Calculations at the HSE06@PBE level in GPAW 26.7.0 were used to locate the strain along [1-100] under uniaxial stress at which NaLiTa2O6 (R32) attains a band gap of 4.696 eV, to within 0.009 eV. All calculations were carried out on structures that had been relaxed beforehand using PBE. Runs can be carried out only at 0, +1.5, +3 and +4.5 %, with no intermediate settings.

The search starts at 0 % with a result of 4.793 eV. With the first run placed at one end of the range of settings and its result too high, all remaining candidates lie on a single side. Among them, +1.5 % comes next, and it gives 4.740 eV.

A straight line through the last two runs reaches the target at about +2.7 %. The nearest available setting is +3 %, which gives 4.693 eV. The result lies close enough to 4.696 eV to fall within the tolerance, and no further runs are needed.